The target is a shear modulus of 82.3 GPa, within 3.0 GPa, among 14 crystals of space group Immm that contain oxygen. Each candidate is calculated separately with SevenNet-l3i5 in SevenNet.

The table lists the mean nearest-neighbour distance of each candidate from earlier calculations.

| candidate | mean nearest-neighbour distance (Å) |
|---|---|
| Ta3CrO8 | 2.013 |
| HfGeSn2O8 | 1.995 |
| SiGe2SnO8 | 1.862 |
| Ru3WO8 | 1.947 |
| CaHf4Zn2SnO12 | 2.116 |
| Zr2GeSnO8 | 2.001 |
| Mg4ZnO5 | 2.126 |
| Hf3WO8 | 2.087 |
| HfSi3O8 | 1.815 |
| Zr3HfO8 | 2.110 |
| ZrHf2Si4SnO16 | 1.860 |
| RuSi3O8 | 1.810 |
| Ca2Hf4ZnSnO12 | 2.134 |
| MoPb3O8 | 2.054 |

Earlier results for crystals of space group Immm that contain oxygen show that those with a larger mean nearest-neighbour distance mostly have lower values of shear modulus. This guides the choice.

Calculated first, Mg4ZnO5 gives 90.4 GPa. This is above the target. A candidate with a larger mean nearest-neighbour distance should help, and Ca2Hf4ZnSnO12 has one, at 2.134 Å. Its result is 81.8 GPa. Being close enough to 82.3 GPa, this crystal ends the search.